A target band gap of 1.829 eV, with a tolerance of 0.009 eV, is set for Al5As2P3 (R3m). The required strain along [0001] under uniaxial stress is located by calculations with HSEsol in the unnamed code. The geometries used here were obtained from an earlier relaxation with PBE. Calculations can be carried out at -1, 0, +1 and +2 % and at no other settings.

A value of 1.851 eV results from the initial run at +1 %.

The value exceeds the target. Since the direction is not known from a single run, a second run is made at +2 %, giving 1.808 eV. 1.829 eV is bracketed by the results for +1 % and +2 %, two neighbouring settings, but neither result is within the tolerance, so no setting is found. The nearest result, 1.808 eV, was obtained for +2 %. Interpolation along a straight line between the two gives about +1.5 %.